# Biaxial strain in the (0001) plane and the volume per atom of ZnCdSn2O6 (R3)

This search determines the biaxial strain in the (0001) plane that brings the volume per atom of ZnCdSn2O6 (R3) to 11.971 Å³ (tolerance 0.010 Å³). Each run is a PET-OMAD-S calculation in UPET 0.3.1. Runs are available only at -2.4, -1.6, -0.8 and 0 %.

Run 1 at 0 %: 12.158 Å³. The last result is too high. Given that stretching a crystal usually gives it more volume, the search continues with -1.6 %. The result there is 11.971 Å³. The value falls inside the tolerance, and the search ends here.